**Finding the strain along [001] under uniaxial stress that gives MgGeO3 (Pnma) its target band gap**

We want the strain along [001] under uniaxial stress at which the band gap of MgGeO3 (Pnma) comes to 4.867 eV, give or take 0.020 eV. Calculations with HSE06@PBE in GPAW 26.7.0 should tell us. Structural relaxation was done separately and earlier, with PBEsol. For this study, runs are limited to -3, -1.5, 0, +1.5 and +3 %, with nothing in between.

Starting point: 0 %, which gives 4.684 eV. Since the result is too low and a single run gives no direction, we add a run at +1.5 %, which gives 4.568 eV.

A straight line through the last two runs reaches the target at about -2.4 %. The nearest available setting is -3 %, which gives 4.859 eV. Close enough to the target of 4.867 eV, so we are done after three runs.